The question here is which biaxial strain in the (001) plane gives TaIrSi2 (Pmn2_1) an in-plane stress of 7.723 GPa, within 0.900 GPa. I calculated it with PBE in VASP. I have -3, -1.5, +1.5 and +3 % to choose from when setting up runs, and nothing in between.

I began with −1.5 % and got −5.005 GPa.

The result so far is too low. Since more stretching needs more tensile stress, I moved to +3 %, which gives 7.741 GPa.

The target of 7.723 GPa is met within the tolerance, and the search stops.